Looking through crystals of space group P-4m2 that contain phosphorus for a set band gap

The task is to find, among 16 crystals of space group P-4m2 that contain phosphorus, one with a band gap of 1.058 eV, give or take 0.060 eV. Each candidate is calculated in turn with PBEsol in CP2K 2026.2.

Before any calculation, the mean atomic mass of every candidate is at hand:

```
candidate  mean atomic mass (u)
B2SbP                     43.59
GaAlP2                    39.66
Al2AsP                    39.96
Ga3InP4                   55.99
AlGaAsP                   50.65
Ga2AsP                    61.34
Ga4AsP3                   55.84
Ga4Sb3P                   84.39
In4AsP3                   78.39
Ga2SbP                    73.05
HfAlTlP2                  94.36
B2PN                      16.65
In4Sb3P                  106.94
Al4AsP3                   34.47
AlInP2                    50.94
In2AsP                    83.88
```

Among crystals of space group P-4m2 that contain phosphorus, a higher mean atomic mass usually goes with a smaller band gap. The search uses this as a guide.

The first calculation is for In4Sb3P. It yields 0.000 eV.

The result falls short. We turn to a crystal with a lower mean atomic mass: Ga2AsP, at 61.34 u. Its result is 0.843 eV.

Drawing a straight line through the last two results suggests a mean atomic mass of about 49.71 u. Next is AlGaAsP, which comes nearest with 50.65 u. It returns 1.046 eV.

That makes this crystal the answer. It took three runs to find it.